# On the pressure required for a prescribed change in volume per atom of ZnF2 (rutile)

For ZnF2 (rutile), the pressure is sought that yields a change in volume per atom of -2.41 %, with a tolerance of 0.30 %. Answers are obtained from PBEsol calculations carried out with VASP. The set of settings at which runs were possible comprises 3, 6, 9 and 12 GPa and no others.

A first calculation is made at 12 GPa, giving -8.35 %. A result that is too low at the outermost setting leaves only one direction open. The subsequent run therefore used 6 GPa, for which the value was -4.69 %. A linear estimate based on the last two runs places the target near 2.3 GPa. The closest available setting is 3 GPa, which yields -2.51 %. This falls within the tolerance, and the search is accordingly concluded.